The question is which of 16 films with (110) faces has a work function of 2.91 eV, within 0.08 eV. The work function is calculated with PBEsol in GPAW, one candidate at a time.

The table below lists the candidates together with their mean nearest-neighbour distance, taken from earlier calculations.

| candidate | crystal structure | film | mean nearest-neighbour distance (Å) |
|---|---|---|---|
| CoNiW2(110) | Pmmm | 8.6 Å | 2.531 |
| Hf4CuAu(110) | – | 9 Å, Cu at the surface | 2.757 |
| PtRh(110) | P4/mmm | 7.7 Å | 2.678 |
| MnGaCo2(110) | Heusler | 6.0 Å | 2.395 |
| NbWSi4(110) | – | 9 Å, Nb at the surface | 2.578 |
| Ta3Co2Mo(110) | Fmm2 | 6.4 Å | 2.480 |
| LuAuSn(110) | half-Heusler | 7.0 Å | 2.819 |
| LiGaAg2(110) | Heusler | 4.4 Å | 2.695 |
| Zr2Fe3Rh5(110) | – | 10 Å, Zr at the surface | 2.569 |
| MnCo2Si(110) | Heusler | 7.9 Å | 2.357 |
| Nb(110) | bcc | 4.6 Å | 2.663 |
| BaB6(110) | Pm-3m | 12.0 Å | 1.900 |
| Al3Ru2(110) | I4/mmm | 8.7 Å | 2.525 |
| HfAl(110) | Cmcm | 9.3 Å | 2.714 |
| SrHf5(110) | P2/m | 11.1 Å | 2.934 |
| HfTiRu2(110) | – | 9 Å, Ti at the surface | 2.619 |

For films with (110) faces, earlier calculations indicate that the work function is mostly smaller where the mean nearest-neighbour distance is larger. The search made use of this.

The search begins with BaB6(110), which gives 4.64 eV. This is too high, so a crystal with a larger mean nearest-neighbour distance is taken next: Ta3Co2Mo(110), with a mean nearest-neighbour distance of 2.480 Å. It gives 4.50 eV. Since the value exceeds the target, the next candidate is SrHf5(110), whose mean nearest-neighbour distance is larger at 2.934 Å. Its result is 2.89 eV. This crystal is therefore the one that was sought, and the search ended there.